# Finding the biaxial strain in the (100) plane that gives BaSr2Ti3O9 (P4/mmm) a chosen mean nearest-neighbour distance

The question is at which biaxial strain in the (100) plane the mean nearest-neighbour distance of BaSr2Ti3O9 (P4/mmm) reaches 2.1255 Å. A tolerance of 0.0009 Å is allowed. Calculations with r2SCAN in VASP answer it. The available settings are -0.5, 0, +0.5 and +1 %. No others can be used.

A run at 0 % comes first. It returns 2.1237 Å. The value so far is too low. We know that stretching a crystal usually moves its atoms apart. The next setting is therefore +1 %. It gives 2.1323 Å. The runs at 0 % and +1 % lie on either side of the target. A run at +0.5 %, between them, follows. It returns 2.1283 Å. The settings 0 % and +0.5 % are neighbours. The target 2.1255 Å lies between their results. Neither result is within the tolerance. The closest is 0 %, with 2.1237 Å. A straight line between the two results reaches the target at about +0.20 %.